Search among crystals that contain scandium for a target band gap

The aim was to find which of 11 crystals that contain scandium had a band gap of 2.0 eV, within 0.2 eV. The band gap was calculated with optB86b-vdW in VASP 6.6.1 for one candidate at a time. Before these calculations, the structures were relaxed with PBE. The candidates are listed below together with their mean atomic mass, which was known in advance.

| candidate | structure | mean atomic mass (u) |
|---|---|---|
| YSc6N7 | R-3m | 32.6 |
| Sc2GeTe3Se | Imm2 | 89.2 |
| ScMn6Ge2Sn4 | P6/mmm | 76.5 |
| YScAl2O6 | P2_1/c | 28.4 |
| Sc3InO6 | R-3 | 34.6 |
| Sc4InN5 | R-3m | 36.5 |
| Sc3AlO6 | R3 | 25.8 |
| Sc6GaN7 | R-3m | 31.3 |
| ScBiO3 | R3c | 60.4 |
| ScRu | CsCl type | 73.0 |
| ScAlN2 | Pna2_1 | 25.0 |

The choice of candidates was guided by earlier results for crystals that contain scandium, in which the band gap was mostly smaller where the mean atomic mass was higher.

The first candidate was ScMn6Ge2Sn4, whose band gap came out as 0.0 eV. As the value fell short of the target, the next candidate was ScBiO3, whose mean atomic mass was lower at 60.4 u. The result was 3.1 eV. By a linear estimate from the two latest results, the target corresponds to a mean atomic mass of about 66.1 u. The closest remaining candidate, ScRu at 73.0 u, yielded 0.0 eV. The search, which comprised three runs in total, did not produce the wanted crystal. Its guiding rule and the results obtained up to that point required a mean atomic mass from 60.4 u to 73.0 u, and no remaining candidate met this condition. The nearest result, 3.1 eV, belonged to ScBiO3.